### Band gap among crystals of space group C2/c

This entry searches 10 crystals of space group C2/c for a band gap of 1.489 eV, allowing a deviation of 0.060 eV. Each candidate is calculated separately with rev-vdW-DF2 in VASP.

For each of the candidates, the mean nearest-neighbour distance is already known from previous calculations and is shown below.

```
candidate  mean nearest-neighbour distance (Å)
TiIrBr6                                 2.5082
FeO4                                    1.6053
VS4                                     2.1089
GeH4                                    1.3082
VO4                                     1.5577
VTe4                                    2.7372
Hg2WO4                                  1.9472
Hg2MoO4                                 1.9234
PdBr2                                   2.4586
VSe4                                    2.4187
```

Among crystals of space group C2/c, a larger mean nearest-neighbour distance has generally gone together with a smaller band gap in earlier results, and the search makes use of this.

For VSe4, the first candidate, the calculation yields 0.000 eV. As the result falls short of the target, the next candidate should have a smaller mean nearest-neighbour distance. GeH4, with 1.3082 Å, gives 1.502 eV. This crystal is the one sought, and the search concludes after two runs.